### Finding a target Debye temperature within crystals that contain silver

The task is to find, among 10 crystals that contain silver, a crystal whose Debye temperature is 249 K, within 10 K. Each candidate is calculated in turn with LDA as implemented in Quantum ESPRESSO.

The table below lists the volume per atom of the candidates, as obtained in earlier calculations.

```
candidate          structure  volume per atom (Å³)
TaAgO3      cubic perovskite                  11.9
AgMo3             Cu3Au type                  15.1
Mg2AgSb              Heusler                  20.1
Sc4Cu3Ag               Im-3m                  16.6
Sc4CuAg3               Im-3m                  18.0
RbAgF3      cubic perovskite                  15.5
NaAgCl2               P4/mmm                  19.6
AgCl               rock salt                  19.1
AlInAg2Te4               I-4                  30.6
AgBr               rock salt                  21.8
```

Among crystals that contain silver, a larger volume per atom has mostly gone together with a lower Debye temperature in earlier results, and the choice of candidates is guided by this. Starting with TaAgO3, we obtain a Debye temperature of 466 K. The result lies above the target. Moving to a larger volume per atom, we calculate Mg2AgSb (volume per atom 20.1 Å³) and find 245 K. This crystal matches the target of 249 K within the tolerance and is the one that was looked for.